Sought: the pressure at which the minimum direct gap of CdTe (zinc blende) reaches 2.6 eV, within 0.1 eV. This is answered by calculations with PBE0 in PySCF. The crystal structures had been relaxed with a different method, PBEsol, before these calculations. Only the settings 0, 1.5, 3 and 6 GPa can be used for runs.

At 0 GPa, the first result is 2.1 eV. The result from the first run, made at one end of the settings, is too low. The search is thus confined to one side, and 1.5 GPa follows. The value obtained is 2.3 eV. A straight line through the two latest results meets the target at about 3.8 GPa. The setting 3 GPa is taken as nearest and gives 2.4 eV. A linear estimate from the last two runs puts the target near 6.0 GPa. The closest setting available is 6 GPa, which gives 2.6 eV. This is within the tolerance of the target, and the search ends.